My aim was to find the biaxial strain in the (110) plane for which the density of RbAlO2 (Fd-3m) comes to 3.55 g/cm³ with an accuracy of 0.01 g/cm³. I did this with PBE in VASP 6.6.1. My calculations are limited to the settings -1.5, 0, +1.5 and +3 %.

My first run, at 0 %, gave 3.59 g/cm³. The value so far was too high. Since stretching a crystal usually lowers its density, I moved to +3 %, which gave 3.44 g/cm³.

I drew a straight line through my last two results, which crosses the target near +0.8 %. The nearest setting available was +1.5 %, giving 3.52 g/cm³. I found no setting that works. The neighbouring settings 0 % and +1.5 % give results on either side of 3.55 g/cm³, yet both are outside the tolerance. Of the two, +1.5 % comes closest with 3.52 g/cm³, and a linear estimate puts the target at about +0.9 %.